### Biaxial strain in the (001) plane required for a target volume per atom in Al3GaAsP3 (Cm)

The aim was a volume per atom of 21.45 Å³ for Al3GaAsP3 (Cm), with a tolerance of 0.04 Å³, reached by varying the biaxial strain in the (001) plane. All runs were done in tblite at the GFN1-xTB level. Runs were available for -1, 0, +1 and +2 %, and only for these.

Starting at 0 %, the calculation returned 21.68 Å³. The value so far was too high. Because stretching a crystal usually gives it more volume, the next run used -1 %, which gave 21.44 Å³. This was within the tolerance, and the search ended after two runs.